We calculate the minimum direct gap of 8 crystals that contain selenium one after the other with LDA in Quantum ESPRESSO, until a value lies within 0.040 eV of 1.181 eV. Crystal structures were taken from earlier PBEsol relaxations. Already available is the mean atomic mass of every candidate, as shown below.

```
candidate           mean atomic mass (u)
Sc2GeTe2Se2 (Imm2)                    82
ZnSe (wurtzite)                       72
CsSb2Se4 (P-1)                        99
Al2SeS (Pmn2_1)                       41
CaZnTeSe (R3m)                        78
MgZnCd2Se4 (Amm2)                     79
Ge4SnTe2Se3 (R3m)                     90
ZnPb5SeS5 (P2)                       112
```

Within crystals that contain selenium, earlier results link a higher mean atomic mass to a smaller minimum direct gap in most cases. Candidates are chosen with this in mind.

First, ZnPb5SeS5 is calculated. Its minimum direct gap is 0.778 eV.

To bring the value up, CsSb2Se4 is chosen for its lower mean atomic mass of 99 u. It yields 1.174 eV.

This crystal fits the requirement within the tolerance, which completes the search after two runs.